The question is at which pressure the lattice parameter a of AlGaO3 (Cm) reaches 11.95 Å, within 0.01 Å. Calculations with PBEsol in VASP answer it. Only the settings 0, 1.5, 3 and 6 GPa are available for runs.

At 6 GPa the result is 11.86 Å. The result up to now is too low. The relevant fact is that pressure usually shortens the lattice parameters. This points toward 3 GPa. At 3 GPa the value is 11.95 Å. The tolerance is met. The search is complete after two runs.